On the pressure required for a given Fermi velocity of Pb (fcc)

The question is at which pressure the Fermi velocity of Pb (fcc) reaches 14.68 ×10⁵ m/s, within 0.03 ×10⁵ m/s. I approached it with PBEsol calculations in VASP. Calculations can only be run at the following settings: 0, 1, 2 and 3 GPa.

At 0 GPa, the calculation gives 14.25 ×10⁵ m/s. An extreme setting was used first, and the value it produced is too low. The remaining options are all on one side, so the next run is at 1 GPa, with the result 14.48 ×10⁵ m/s. A straight line through the last two runs reaches the target at about 1.9 GPa. The nearest available setting is 2 GPa, which gave 14.68 ×10⁵ m/s. The result is within the tolerance, which ends the search after three runs.